The task is to find the biaxial strain in the (110) plane at which BaMnAu2 (P4/mmm) has an in-plane stress of 0.711 GPa, within 0.100 GPa, using PBEsol in GPAW 26.7.0. Calculations are available only at -1, -0.5, +0.5 and +1 %.

The search starts at +1 %, which gives 1.399 GPa. −0.5 % comes next and gives −0.744 GPa. It was chosen because the value so far is too high and more stretching needs more tensile stress.

Through the last two results, a straight line meets the target at about +0.52 %, so the next run is at +0.5 %. It gives 0.716 GPa. The search therefore ends, since the result is within the tolerance.